The question is which biaxial strain in the (010) plane brings the mean nearest-neighbour distance of Ta2O5 (Cmmm) to 1.9187 Å, within 0.0006 Å. Calculations with LDA in VASP 6.6.1 answer it. The set of possible settings is limited to -1.5, -1, -0.5 and 0 %.

Run one is at 0 %. It gives 1.9268 Å.

So far the result is too high. Since stretching a crystal usually moves its atoms apart, the next setting is −1 %. It gave 1.9185 Å.

This meets the target of 1.9187 Å within the tolerance. The search stops after two runs.